**Matching a wanted density of states near the Fermi level within a set of crystals that contain nickel**

Which of these 9 crystals that contain nickel has a density of states near the Fermi level of 0.423 states/eV per atom, within 0.010 states/eV per atom? To find out, we calculate the density of states near the Fermi level candidate by candidate, with RPBE in Elk 10.4.9. All structures had first been relaxed with PBE, and the calculations were then done on those structures. The following table shows the mean atomic mass for all candidates, taken as known.

| candidate | structure | mean atomic mass (u) |
|---|---|---|
| NiSb | NiAs type | 90.2 |
| NiSb | zinc blende | 90.2 |
| CoNiSi2 | Pmn2_1 | 43.4 |
| CoNiSi4 | P4/mmm | 38.3 |
| Al2NiRh | P4/mmm | 53.9 |
| CoNiSn2 | Pnnm | 88.8 |
| AlNi | CsCl type | 42.8 |
| NiPb2 | Pnnm | 157.7 |
| NiSb2 | Pnnm | 100.7 |

To choose among the candidates, we use a trend seen in earlier results for crystals that contain nickel: those with a higher mean atomic mass mostly show a higher density of states near the Fermi level. The calculation for NiPb2 comes first and gives 0.582 states/eV per atom. Since the value is too high, the next candidate should have a lower mean atomic mass. We take NiSb2, with 100.7 u, which gives 0.430 states/eV per atom. With this, the target of 0.423 states/eV per atom is met, and the search among the crystals ends.